The pressure at which the lattice parameter c of Si5Sn (Imm2) reaches 5.5932 Å within 0.0020 Å is sought. It is determined by PBEsol calculations with GPAW 26.7.0. Runs are restricted to 0, 0.5, 1 and 1.5 GPa, and no other settings can be used.

The calculation at 0.5 GPa yields 5.6143 Å. It is known that pressure usually shortens the lattice parameters. With the current value too high, 1.5 GPa was therefore chosen next, and 5.5928 Å was obtained. Since the target is reached within the tolerance, the search is complete. Interpolating between the runs, a value of exactly 5.5932 Å is expected at about 1.481 GPa.